### Matching a set change in volume per atom within point defects in crystals that contain antimony

Which of the 10 point defects in crystals that contain antimony reaches a change in volume per atom of 1.69 %, within 0.09 %, follows from calculations with r2SCAN in VASP 6.6.1, run for one candidate at a time.

The table below lists the distance to the site's neighbours for each candidate, taken from earlier calculations.

| candidate | crystal structure | defect | mean distance to neighbours (Å) |
|---|---|---|---|
| AuSb2 | Pa-3 | 6.25% Bi | 2.8934 |
| In3Sb2P | P3m1 | Pb-doped, cell of 24 atoms | 2.9248 |
| Al3In2Sb2As3 | R3m | Sn-doped, cell of 30 atoms | 2.7021 |
| Al3Sb2As | P3m1 | Se-doped, cell of 36 atoms | 2.5781 |
| GaInSb2 | Cm | 8.33% Te | 2.8517 |
| AlGaIn4Sb6 | Pm | Mg-doped, cell of 24 atoms | 2.7802 |
| In6SbAsP4 | Cm | 12.5% Se | 2.7657 |
| MgCuSb | half-Heusler | 25% Ag | 2.6764 |
| AlSb | wurtzite | Zn-doped, cell of 36 atoms | 2.6373 |
| AlGa5Sb6 | P3m1 | Te-doped, cell of 36 atoms | 2.7650 |

In earlier results for point defects in crystals that contain antimony, the change in volume per atom is mostly larger when the distance to the site's neighbours is larger. The candidates are chosen with this in mind.

Starting with Mg-doped AlGaIn4Sb6, the search obtains -0.46 %. Too low. A candidate with a larger distance to the site's neighbours follows, namely Pb-doped In3Sb2P at 2.9248 Å, and yields 1.70 %. The search ends here, after two runs, with this crystal as the answer.